This search concerns Mg2Zn5CdO8 (Cm): which biaxial strain in the (001) plane gives a volume per atom of 12.74 Å³, within 0.01 Å³? Each run is a MACE-MPA-0 calculation in MACE. The settings available for the runs are -1, -0.5, 0, +0.5 and +1 %, and no others.

We start at 0 % and get 12.85 Å³.

Our value is too high, and stretching a crystal usually gives it more volume. The search therefore moves to -1 %, where we get 12.74 Å³. That is within the tolerance, and the search ends after two runs.